The question is at which biaxial strain in the (0001) plane the minimum direct gap of LuYO3 (P3m1) reaches 4.075 eV, within 0.005 eV. We answer it with PBE calculations in SIESTA. The available runs are at -1, 0, +1 and +2 % only.

At 0 % the result is 4.041 eV. That is too low. One run does not tell us which way to go, so we try +1 % next and get 4.007 eV.

From the last two runs, a straight line gives about -1.0 %. Closest available is -1 %, which gives 4.077 eV. -1 % gives 4.077 eV, which is within range of 4.075 eV. We are done after three runs.